The question is which of 13 crystals of space group P-4m2 has an elastic constant C13 of 39.09 GPa, within 4.00 GPa. I calculate the elastic constant C13 with r2SCAN in VASP 6.6.1, one candidate at a time. Here is the mean nearest-neighbour distance for each candidate, as known from earlier calculations.

| candidate | mean nearest-neighbour distance (Å) |
|---|---|
| SiGe2Sn | 2.49 |
| Si7C | 2.22 |
| Al2PN | 2.06 |
| In2SbAs | 2.71 |
| Y2AlInN4 | 2.12 |
| SiC3 | 1.69 |
| HgCdSe2 | 2.66 |
| Sc2AlInN4 | 2.05 |
| In3AgSb2Te2 | 2.81 |
| CsKCdSe2 | 3.04 |
| AlGaIn2As4 | 2.52 |
| AlInB2N4 | 1.74 |
| In2AsP | 2.59 |

The choice follows a trend from earlier results for crystals of space group P-4m2: a larger mean nearest-neighbour distance mostly comes with a lower elastic constant C13. I start with SiC3, which gives 134.52 GPa. Too high, so I move to a larger mean nearest-neighbour distance. AlGaIn2As4 has 2.52 Å and comes out at 49.97 GPa. A linear estimate places the target at a mean nearest-neighbour distance near 2.63 Å. Among the remaining crystals, HgCdSe2 with 2.66 Å is closest. It gives 45.59 GPa. From the last two results, a straight line gives about 2.87 Å for the mean nearest-neighbour distance. I take In3AgSb2Te2 (2.81 Å), the nearest candidate left, and get 35.78 GPa. That is within the tolerance, so this is the crystal the search was for.